Calculations with r2SCAN (VASP 6.6.1) are used to find the strain along [100] under uniaxial stress that brings the transverse strain of Au4Br2N3Cl (C2) to -0.519 %, within 0.100 %. Calculations are available only at the following settings: -3, -1.5, +1.5 and +3 %.

An initial run at -3 % gives 1.031 %. The current value is too high. Since a crystal that is stretched in one direction usually shrinks across it, the next run uses -1.5 % and gives 0.527 %. From a straight line through the last two runs, the target lies at about +1.6 %. The run at +1.5 %, the closest available setting, gives -0.478 %. This meets the target of -0.519 % within tolerance, and the search stops.